We determine the strain along [11-20] under uniaxial stress at which WSeS (P-3m1) has a transverse strain of 0.11 %. The tolerance is 0.03 %. Calculations use PBE+D3(BJ) as implemented in GPAW 26.7.0. Calculations are available only at -1.5, -0.75, +0.75 and +1.5 %.

We begin with +0.75 %, which gives -0.12 %. The result to date is too low. The next step follows from the fact that a crystal that is stretched in one direction usually shrinks across it. Setting -1.5 % gives 0.25 %.

We draw a straight line through the last two results. It reaches the target at about -0.65 %. At -0.75 %, the nearest option, we obtain 0.13 %. It matches 0.11 % within the tolerance. The search ends after three runs.